## Phonon-limited electron mobility at 300 K along the stress of ZnS (zinc blende) as a function of strain along [001] under uniaxial stress

For ZnS (zinc blende), the phonon-limited electron mobility at 300 K along the stress is to be brought to 450 cm²/(V s), within 1 cm²/(V s), by choice of strain along [001] under uniaxial stress. Each run is a calculation with r2SCAN in VASP. For the mobility, the bands were fitted to HSE06 in VASP, and the electron–phonon couplings come from a GGA in Quantum ESPRESSO. Admissible settings: -3, -2, -1 and 0 %. No intermediate values can be computed.

First run: 0 %, result 441 cm²/(V s). The first run lies at a limit of the range, and its result is too low. Only one direction is left. The run at −2 % gives 446 cm²/(V s). From the last two runs, a straight line puts the target near −3.6 %. Taking the closest setting, −3 %, gives 450 cm²/(V s). The tolerance is met, so no further run is needed.